In this example, runs with PBE in GPAW are made at different settings of biaxial strain in the (0001) plane until the band gap of MgSiO3 (R-3) lies within 0.03 eV of 5.98 eV. Runs can be carried out at -3, -2, -1 and 0 %, and at no other setting.

At -3 %, the starting point, the result is 6.29 eV. An extreme setting was used first, and the value it produced is above the target. Because no setting lies further out, the search proceeds inward to -2 %, which gives 6.13 eV. A straight line through the last two points puts the target near -1.1 %. We run at -1 %, the nearest available setting, and obtain 5.96 eV. The answer is therefore -1 %, which gives 5.96 eV. The search required three runs.